**Control of the volume per atom of NdAl3NiPd (P6_3/mmc) through the biaxial strain in the (0001) plane**

To find the biaxial strain in the (0001) plane that gives NdAl3NiPd (P6_3/mmc) a volume per atom of 17.544 Å³ within 0.020 Å³, I ran a series of SevenNet-0 calculations with SevenNet. I could run the calculations only at the following settings: -1.5, -1, -0.5 and 0 %.

The starting point was -1 %, where the value came out as 17.324 Å³. The last result was too low, and because stretching a crystal usually gives it more volume, the following run used -0.5 %. It returned 17.429 Å³.

A linear estimate from the last two results puts the target near +0.05 %. I used the closest available setting, 0 %, which gave 17.533 Å³. With this value inside the tolerance, I ended the search, having made three runs.